Among 12 crystals that contain germanium, the aim is a band gap of 6.22 eV within 0.20 eV. Candidates are calculated one after another with PBEsol in CP2K. The crystal structures were relaxed with r2SCAN before these calculations. The mean atomic mass, already known, is listed for each candidate below.

```
candidate,structure,mean atomic mass (u)
GeSn3O8,Pmmm,46.40
Sr2Al3Ge3PbH3,R3,57.02
PdGe,Pnma,89.53
NiPdGe2,Pmc2_1,77.59
V2Si3Ge,Amm2,43.13
K2GeF6,P-3m1,29.42
Mo2Si3Ge,Amm2,58.13
Ti2NbVGe8,C222,68.39
TiGeO4,P321,30.75
Sr2ZrGeO6,Fm-3m,43.51
Si3Ge2,C2/m,45.90
GePb4Te5,R-3m,153.94
```

In earlier results for crystals that contain germanium, those with a higher mean atomic mass were mostly the ones with a smaller band gap. This is used to pick the next candidate.

Starting with NiPdGe2, the calculation gives 0.00 eV. This is too low, so a crystal with a lower mean atomic mass comes next: K2GeF6, whose mean atomic mass is 29.42 u. It gives 6.17 eV. That is close enough to 6.22 eV, so the search stops after two runs.